Sought is the biaxial strain in the (001) plane at which RbW2O6 (Fm-3m) has a volume per atom of 13.03 Å³, within 0.07 Å³. Calculations with PBEsol in GPAW 26.7.0 are used. Only -3, -1.5, 0, +1.5 and +3 % are supported as settings for new runs.

The first run, at +3 %, gives 13.67 Å³. It is known that stretching a crystal usually gives it more volume. With the current value too high, 0 % was therefore chosen next, and 12.99 Å³ was obtained. This is within the tolerance, and the search ends. From interpolation between the runs, about +0.18 % would give exactly 13.03 Å³.